The biaxial strain in the (001) plane at which the band gap of Ba2TiSnO6 (Fm-3m) reaches 3.16 eV, within 0.02 eV, is sought. It is determined by calculations with WC in GPAW. The crystal structures were relaxed beforehand with PBEsol. Runs are limited to the following settings: -2.4, -1.2, 0, +1.2 and +2.4 %.

Starting at 0 %, the calculation yields 2.98 eV.

Too low a value is obtained, and with one run alone the direction cannot be judged. A second run at -2.4 % gives 3.15 eV. With this result inside the tolerance, the search is complete after two runs.